## Biaxial strain in the (001) plane needed for a given mean nearest-neighbour distance in W2Si3Ge (Amm2)

For W2Si3Ge (Amm2), the aim is to locate the biaxial strain in the (001) plane at which the mean nearest-neighbour distance equals 2.6096 Å within 0.0010 Å. The runs below were done with MACE-MPA-0 in MACE. Calculations for this entry are available only at -2.25, -1.5, -0.75 and 0 %.

A first calculation at 0 % returns 2.6140 Å. Given that stretching a crystal usually moves its atoms apart, a result that is too high calls for a move toward -1.5 %. The run there gives 2.5995 Å. Taking a straight line through the previous two runs, the target falls at about -0.46 %, and the closest setting that can be used, -0.75 %, produces 2.6101 Å. The value is close enough to the target of 2.6096 Å, which ends the search after three runs.